For TiPbSO2 (Pmm2), the question is which pressure gives a volume per atom of 14.63 Å³ within 0.08 Å³. Each run is a PBEsol calculation in Quantum ESPRESSO. The answer is limited to the computed settings, which are 0, 3, 6 and 9 GPa.

Starting at 9 GPa, the run gives 14.31 Å³.

The value so far is too low. Since pressure lowers the volume per atom, the next run uses 6 GPa, which gives 14.67 Å³.

With this run the target of 14.63 Å³ is reached within the tolerance, after two runs in all.